Which pressure brings the minimum direct gap of NaI (rock salt) to 5.05 eV, within 0.03 eV, can be answered with r2SCAN calculations in VASP, and that is what was done here. The calculations can only be done at 0, 1, 2, 3 and 4 GPa, not at values in between.

The search begins at 0 GPa, which gives 4.48 eV. The first run used the setting at the very end of the range, and its result was too low, so the search continued with the settings on the only side left, beginning with 1 GPa. It gave 4.64 eV. A straight line through the last two runs reaches the target at about 3.6 GPa. The nearest available setting is 4 GPa, which gives 5.04 eV. That meets the target within the tolerance, so we can stop here.

Putting the runs together in the order they were made gives the following table.

| pressure (GPa) | minimum direct gap (eV) |
|---|---|
| 0 | 4.48 |
| 1 | 4.64 |
| 4 | 5.04 |